**Finding the pressure that gives ZrHfSnO6 (P3m1) a chosen lattice parameter c**

The question is this. At what pressure does the lattice parameter c of ZrHfSnO6 (P3m1) reach 9.01 Å, within 0.01 Å? We answer it with PET-OMat-S calculations in UPET. The available settings are 0, 2.5, 5 and 7.5 GPa. No others can be run.

At 0 GPa, the starting point, the value is 9.06 Å. The result so far is too high. Physics gives a guide here: pressure usually shortens the lattice parameters. Following it, we choose 2.5 GPa and obtain 9.01 Å. This meets the target of 9.01 Å. We stop here.